A shear modulus of 50.1 GPa, within 3.0 GPa, is wanted from one of 8 crystals of space group Pm-3m. Calculations with r2SCAN in the unnamed plane-wave code test the candidates one after another. Each candidate's mean nearest-neighbour distance, taken from earlier calculations:

```
candidate   mean nearest-neighbour distance (Å)
Y3CuN                                    2.5637
GdB6                                     1.8293
YB6                                      1.8236
Ca3SnO                                   2.6079
Ti4Fe8SnC3                               2.3530
Sc3InC                                   2.4595
Sc3NbN4                                  2.2262
Ce3ZrO8                                  2.2749
```

Earlier results on crystals of space group Pm-3m show mean nearest-neighbour distance and shear modulus moving in opposite directions in most cases. So a larger mean nearest-neighbour distance points to a lower shear modulus.

The first candidate is Ce3ZrO8. Its shear modulus comes out as 83.6 GPa. The result exceeds the target, so a larger mean nearest-neighbour distance is needed. Sc3InC has 2.4595 Å and gives 89.5 GPa. With Sc3InC, the value moved away from the target. So the mean nearest-neighbour distance does not settle the result by itself. We keep searching. We need to come down, so we choose Ca3SnO, whose mean nearest-neighbour distance is larger, at 2.6079 Å. This gives 51.4 GPa. So this crystal is the one. The search took three runs.